Looking through crystals that contain silver for a target minimum optical phonon frequency

Using PET-OMat-S in UPET 0.3.1, we search 13 crystals that contain silver for one with a minimum optical phonon frequency of 32 cm⁻¹, allowing a deviation of 5 cm⁻¹. Candidates are calculated one at a time. We start from the bulk modulus of each candidate, which earlier calculations have already provided:

\begin{tabular}{lrr}
\hline
candidate & structure & bulk modulus (GPa) \\
\hline
Co2CuAg3Sn2 & P-4m2 & 99.6 \\
Ag5Pd3 & I4/mmm & 113.5 \\
CuAgPt & half-Heusler & 118.5 \\
Ti2AlAg & I4/mmm & 106.9 \\
Cu3Ag2BrCl4 & R3m & 39.5 \\
CoCu2Ag3 & P4mm & 112.6 \\
Ni2AgSn & Heusler & 133.4 \\
Al2NiAg & C2/m & 106.7 \\
CoCuAg & P3m1 & 129.2 \\
Al4Ni3Ag & Cmmm & 140.9 \\
In2NiAg & C2/m & 76.1 \\
NiAgPI & R3m & 60.0 \\
MgScTlAg & F-43m & 60.9 \\
\hline
\end{tabular}

The choice of candidate is guided by earlier results for crystals that contain silver, in which a higher bulk modulus mostly came with a higher minimum optical phonon frequency. The first candidate is CoCu2Ag3, with a minimum optical phonon frequency of 65 cm⁻¹. The value lies above the target. We therefore choose a crystal with a lower bulk modulus, namely Co2CuAg3Sn2 (99.6 GPa), which gives 32 cm⁻¹. The search ends here, as this crystal matches what we were looking for.